# Search among crystals that contain scandium for a chosen effective electron mass

This entry searches 11 crystals that contain scandium for an effective electron mass of 0.41 mₑ, within 0.04 mₑ. Each candidate is calculated in turn with LDA in the unnamed plane-wave code.

The table lists the minimum direct gap of each candidate, taken from earlier calculations.

```
candidate,structure,minimum direct gap (eV)
Sc2AlInO6,R3,3.7
Y2ScGaN4,R-3m,1.3
ScAlO3,P6_3/mmc,4.6
ScAl2BiO6,P4/mmm,2.8
ScInN2,P-3m1,1.2
ScAgO2,P3m1,0.6
YSc2Ga2N5,Imm2,0.9
ScAlO3,R-3,4.6
ScAlGaInO6,R3,3.3
YSc2Al2N5,Imm2,0.8
Y2ScInN4,R-3m,1.4
```

Among crystals that contain scandium, those with a larger minimum direct gap mostly have a larger effective electron mass. The search uses this as a guide. First candidate: ScAlO3 (P6_3/mmc), with an effective electron mass of 1.30 mₑ. Above the target. The search turns to ScAl2BiO6, whose minimum direct gap is 2.8 eV, a smaller value. Its result is 0.55 mₑ. Too high. Y2ScInN4 is chosen next for its smaller minimum direct gap of 1.4 eV. The result is 0.39 mₑ. That is close enough to 0.41 mₑ. This crystal is the one looked for.